**Mg3Zn2CdO6 (P3m1): the biaxial strain in the (0001) plane that gives a chosen density**

The question here is the biaxial strain in the (0001) plane at which the density of Mg3Zn2CdO6 (P3m1) comes to 4.33 g/cm³, within 0.01 g/cm³. It is answered by calculations with SevenNet-l3i5 in SevenNet. Calculations can be done at -2, -1, 0, +1 and +2 % and at no other setting.

The first run, at 0 %, gives 4.37 g/cm³. It is known that stretching a crystal usually lowers its density. With the current value too high, the search continues at +1 %, which yields 4.33 g/cm³. This is within the tolerance, and the search ends.